Let us ask at what biaxial strain in the (10-10) plane the mean nearest-neighbour distance of Si3N4 (P31c) equals 1.7276 Å, allowing a tolerance of 0.0006 Å. The answer comes from calculations with PBEsol, made in the unnamed code. Calculations are available only at the following settings: -1.5, -1, -0.5 and 0 %.

At 0 %, the starting point, the result is 1.7315 Å. It helps here to recall that stretching a crystal usually moves its atoms apart. The value obtained so far is too high, so the next run uses −0.5 %, on the side this indicates, and yields 1.7277 Å. This is close enough to the target, and no further run is needed.